At which biaxial strain in the (010) plane does BaZrS3 (Pnma) reach a minimum direct gap of 0.818 eV, within 0.010 eV? Runs with PBEsol in GPAW answer this. We can compute at -3, -1.5, 0, +1.5 and +3 %, and at no setting in between.

First run at 0 % gives 0.905 eV. Above target. One run does not show which way to go, so −3 % is tried next: 0.658 eV.

A straight line through the last two runs reaches the target near −1.1 %. Nearest available setting −1.5 % gives 0.816 eV. The target is met within tolerance after three runs. No further runs.